**Matching a wanted maximum zone-centre phonon frequency without LO shift within crystals of space group P-4m2**

We look for a crystal with a maximum zone-centre phonon frequency without LO shift of 686.68 cm⁻¹, give or take 20.00 cm⁻¹, among 11 crystals of space group P-4m2. Each candidate is calculated in turn with PBEsol in VASP 6.6.1. The candidates and their bulk modulus, as known from earlier calculations, are these:

<table>
<tr><th>candidate</th><th>bulk modulus (GPa)</th></tr>
<tr><td>AlAgTe2</td><td>50</td></tr>
<tr><td>NaLiHgTe2</td><td>30</td></tr>
<tr><td>Pd2NCl</td><td>124</td></tr>
<tr><td>LiIn3P2Te2</td><td>41</td></tr>
<tr><td>Pt2BrN</td><td>138</td></tr>
<tr><td>TaNbC2</td><td>228</td></tr>
<tr><td>Ge3Pb</td><td>52</td></tr>
<tr><td>LiAgGeN2</td><td>114</td></tr>
<tr><td>InAlSb2</td><td>48</td></tr>
<tr><td>B2SbAs</td><td>120</td></tr>
<tr><td>Ga2PN</td><td>118</td></tr>
</table>

Earlier results for crystals of space group P-4m2 show that those with a higher bulk modulus mostly also have a higher maximum zone-centre phonon frequency without LO shift. We used this to guide the choice of candidates. We start with Pd2NCl, which gives 713.23 cm⁻¹. Since the value is too high, the next choice is Ga2PN, with a lower bulk modulus of 118 GPa. Its result is 491.50 cm⁻¹. To bring the value up, we take B2SbAs, which has a higher bulk modulus (120 GPa). This gives 673.56 cm⁻¹. This is the crystal we were looking for, so the search ends here.